At which thickness of a film with (11-20) faces does the density of states near the Fermi level of MoC (WC type) reach 0.46 states/eV per atom, within 0.01 states/eV per atom? We answer this with PBEsol calculations in CP2K 2026.2. The choice of settings is limited to 4.3, 5.8, 7.2 and 8.7 Å.

At 8.7 Å, the first calculation yields 0.44 states/eV per atom. The first result, taken at an end of the range, was too low. This leaves only one direction open. Running with 5.8 Å gives 0.53 states/eV per atom.

The target lies between the results at 5.8 Å and 8.7 Å, so the next run is at 7.2 Å. It gives 0.46 states/eV per atom. The value is close enough to the target, so the search ends after three runs.